The aim was to find the biaxial strain in its plane at which the minimum optical phonon frequency of WMoSe4 (single layer) came to 97.29 cm⁻¹, within 0.50 cm⁻¹. The runs used PBE in VASP. Only a fixed set of settings was available for the simulations: -2, -1, 0, +1 and +2 %.

The first run, at 0 %, gave 99.86 cm⁻¹. That was too high, and a single run could not show which way to go, so a second run followed at +2 %. It gave 95.69 cm⁻¹. The last two runs, joined by a straight line, pointed to roughly +1.2 %. At +1 %, the closest setting on offer, the result was 97.62 cm⁻¹. That settled it. The result lay within the tolerance, and three runs had been enough.